For Cu6RhIr (P-6m2), the pressure required to bring the mean nearest-neighbour distance to 2.5122 Å, within 0.0020 Å, was established by a series of LDA calculations with SIESTA. Runs can be performed only at the settings 0, 4, 8 and 12 GPa, and no intermediate values are accessible.

The first calculation, performed at 0 GPa, yielded 2.5278 Å.

The value obtained so far was too high. Since pressure usually brings the atoms closer together, the search moved to 4 GPa, which gave 2.5126 Å.

Agreement within the tolerance was thereby reached after two runs, and the search was ended.